Selecting among crystals of space group P-6m2 that contain selenium by density

This section identifies which of 11 crystals of space group P-6m2 that contain selenium reaches a density of 6.15 g/cm³ to within 0.10 g/cm³. Each candidate is calculated in turn with optB88-vdW in CP2K. The candidates and their known mean atomic mass are as follows.

| candidate | mean atomic mass (u) |
|---|---|
| TiMo3Se8 | 80.6 |
| TaWSe4 | 113.4 |
| GaInSe2 | 85.6 |
| InSe | 96.9 |
| WMoTe2Se2 | 115.5 |
| Mo2SeS3 | 61.2 |
| HfW3Te2Se6 | 121.6 |
| NbReSe2S2 | 83.5 |
| W3SnTe2Se6 | 116.6 |
| Mg4As2Se | 46.6 |
| WMoSe4 | 99.3 |

Among crystals of space group P-6m2 that contain selenium, a higher mean atomic mass mostly goes with a higher density, according to earlier results. The search uses this trend.

The calculation begins with WMoSe4 and yields 7.66 g/cm³. This is above the target, so a crystal with a lower mean atomic mass is next: TiMo3Se8, with 80.6 u. It gives 6.11 g/cm³. It is the crystal that was looked for, and the search ends here.